We want to find the share of Nb replaced by Ta at which NbN (NiAs type) has a density of 15.1 g/cm³, give or take 0.4 g/cm³. To find it, we run PET-OMat-S in UPET. The set of possible runs is limited to 0, 12.5, 62.5, 87.5 and 100 %.

At 12.5 %, the first calculation comes out at 9.0 g/cm³. The result is too low. To find out which direction helps, we make a second run at 0 %, which comes out at 8.1 g/cm³. A straight line through the last two results hits the target at roughly 97 %. The nearest setting to that is 100 %, which gives 15.1 g/cm³. This is close enough to the target of 15.1 g/cm³, and we can stop.